We look for a crystal with a minimum direct gap of 1.570 eV, within 0.200 eV. There are 9 crystals of three elements to choose from. Each candidate is calculated on its own, with r2SCAN+rVV10 in the unnamed plane-wave code. We already know the mean nearest-neighbour distance of every candidate from earlier calculations:

| candidate | mean nearest-neighbour distance (Å) |
|---|---|
| BaHgO2 (R-3m) | 2.140 |
| La4Te3S3 (R3m) | 3.028 |
| CaCrO4 (I4_1/amd) | 1.759 |
| AgGaS2 (P3m1) | 2.434 |
| Sc2PbTe4 (R-3m) | 2.963 |
| Y2Si2O7 (C2/m) | 1.738 |
| BaNiO2 (Cmcm) | 2.078 |
| GaB2N3 (Fmm2) | 1.517 |
| Si3CO8 (P3m1) | 1.494 |

We use a trend from earlier results. In crystals of three elements, a larger mean nearest-neighbour distance usually comes with a smaller minimum direct gap.

1. For Sc2PbTe4, the first candidate, the minimum direct gap is 1.194 eV.
2. The result is too low, so we go to a smaller mean nearest-neighbour distance. The next candidate is AgGaS2 (mean nearest-neighbour distance 2.434 Å). We get 1.503 eV.

This value is close enough to 1.570 eV. We have found our crystal.